**Finding a prescribed net spin moment per atom within crystals that contain palladium**

The task is to find, among 11 crystals that contain palladium, a crystal whose net spin moment per atom is 2.1 μB, with a tolerance of 0.1 μB. Each candidate is calculated in turn using PBE in FLEUR. The table below lists the density of states near the Fermi level of each candidate, taken from earlier calculations.

| candidate | structure | DOS within 0.2 eV of the Fermi level (states/eV per atom) |
|---|---|---|
| Ni6Pd | R-3 | 1.686 |
| Fe2PdPt | P4/mmm | 0.656 |
| NiPd | P-3m1 | 1.966 |
| CoNiPd2 | Pmm2 | 1.094 |
| FePd | WC type | 0.987 |
| FeCo3Ni3Pd | P4mm | 1.157 |
| MnPd | NiAs type | 0.661 |
| Ni2PdPt | P4/mmm | 1.517 |
| Ni3Pd | Cu3Au type | 1.664 |
| Fe2Ni2PdPt | P2/m | 0.858 |
| Co3Pd2 | I4/mmm | 1.136 |

For crystals that contain palladium, previous results indicate that the net spin moment per atom is mostly smaller where the density of states near the Fermi level is higher. The search makes use of this when choosing the next crystal. We start with CoNiPd2. Its net spin moment per atom is 0.8 μB. That is too low, so the next candidate is a crystal with a lower density of states near the Fermi level: MnPd, whose density of states near the Fermi level is 0.661 states/eV per atom. It gives 2.1 μB. This crystal meets the requirement, and the search is complete.